Among 9 crystals of space group P4_2/mnm, one with a heat capacity at 300 K of 14 J/(K·mol of atoms), within 1 J/(K·mol of atoms), is sought. Candidates are calculated one at a time with r2SCAN in VASP 6.6.1. From earlier calculations, the mean nearest-neighbour distance of every candidate is already known.

<table>
<tr><th>candidate</th><th>mean nearest-neighbour distance (Å)</th></tr>
<tr><td>GaN</td><td>1.92</td></tr>
<tr><td>MgO</td><td>1.95</td></tr>
<tr><td>AlAs</td><td>2.44</td></tr>
<tr><td>GaP</td><td>2.34</td></tr>
<tr><td>Ge</td><td>2.46</td></tr>
<tr><td>BeO</td><td>1.61</td></tr>
<tr><td>CdO</td><td>2.17</td></tr>
<tr><td>InP</td><td>2.54</td></tr>
<tr><td>AlN</td><td>1.86</td></tr>
</table>

Among crystals of space group P4_2/mnm, a larger mean nearest-neighbour distance mostly goes with a higher heat capacity at 300 K, according to earlier results. The choice of candidate follows this. The first candidate is CdO, and its heat capacity at 300 K comes out as 21 J/(K·mol of atoms). The result is too high. Next is AlN, whose mean nearest-neighbour distance is smaller at 1.86 Å, and it gives 15 J/(K·mol of atoms). Its result matches the target of 14 J/(K·mol of atoms) within the tolerance, and the search stops after two runs.